Using the unnamed code and PBEsol, we sought the share of Zr replaced by Hf at which the volume per atom of Zr2SiC (Pmc2_1) comes to 14.199 Å³, with a tolerance of 0.020 Å³. The possible settings are 0, 25, 50, 75 and 100 %, and no others.

At 50 %, the starting value is 14.085 Å³. This falls short of the target, but a single run cannot show the direction. At 0 %, the second run yields 14.324 Å³. From a straight line through the last two runs, the estimate is 26 %. The run at 25 %, nearest to it, gives 14.204 Å³. The target, 14.199 Å³, is met within tolerance, and the search ends.